Screening crystals that contain antimony for a target maximum zone-centre phonon frequency without LO shift

Among 15 crystals that contain antimony, I look for one with a maximum zone-centre phonon frequency without LO shift of 359 cm⁻¹, within 9 cm⁻¹, calculating one candidate at a time with WC in SIESTA 5.4.2.

From earlier calculations, the candidates have the following values of mean nearest-neighbour distance.

| candidate | structure | mean nearest-neighbour distance (Å) |
|---|---|---|
| GaIn2SbAs2 | Imm2 | 2.569 |
| LiHgSnSb2 | P-4m2 | 2.902 |
| MgGa2Sb2 | R-3m | 2.685 |
| GaIn3Sb4 | Pmm2 | 2.756 |
| GaSb2AsP2 | P3m1 | 2.534 |
| GaInSb2 | P3m1 | 2.715 |
| B2SbAs | P3m1 | 2.140 |
| Al2SbAs | R3m | 2.527 |
| KCdSb | P4/nmm | 3.153 |
| SnSb | P4/mmm | 3.058 |
| In2SbAs | R3m | 2.703 |
| GaInSb2 | R3m | 2.708 |
| AlSb | zinc blende | 2.680 |
| AlSb | wurtzite | 2.678 |
| ZnAlSbSe | R3m | 2.531 |

For crystals that contain antimony, earlier results show the maximum zone-centre phonon frequency without LO shift mostly falling as the mean nearest-neighbour distance rises. I use this to pick the next candidate. My first calculation is for MgGa2Sb2 and gives 251 cm⁻¹. The value is too low. Next is Al2SbAs, with a smaller mean nearest-neighbour distance of 2.527 Å, and it gives 358 cm⁻¹. This meets the target 359 cm⁻¹ within the tolerance, and the search ends with this crystal.